# Identification of a crystal with a prescribed minimum direct gap among crystals of space group R-3c

Calculations with PBEsol+D3 in SIESTA 5.4.2 are performed on one candidate at a time to find which of 10 crystals of space group R-3c has a minimum direct gap of 1.34 eV, within 0.20 eV. The mean nearest-neighbour distance of each candidate, known from earlier calculations, is listed in the following table.

| candidate | mean nearest-neighbour distance (Å) |
|---|---|
| LaAlS3 | 2.476 |
| LaAlSe3 | 2.614 |
| BaCO3 | 1.573 |
| CaCO3 | 1.507 |
| MgCO3 | 1.457 |
| Al2O3 | 1.858 |
| SrCO3 | 1.540 |
| In2O3 | 2.138 |
| LaAlO3 | 2.016 |
| CdCO3 | 1.496 |

Among crystals of space group R-3c, a larger mean nearest-neighbour distance has been found in earlier results to go mostly with a smaller minimum direct gap, and the selection was guided accordingly.

For LaAlO3, the first crystal calculated, the minimum direct gap comes out as 3.82 eV.

To lower the result, a crystal with a larger mean nearest-neighbour distance is selected: LaAlSe3 (2.614 Å). Its calculation yields 0.70 eV.

The last two results, joined by a straight line, indicate a mean nearest-neighbour distance of approximately 2.491 Å. The candidate closest to this, LaAlS3 (2.476 Å), gives 1.26 eV.

The target of 1.34 eV is reached within the tolerance, and the search was completed after three runs with this crystal.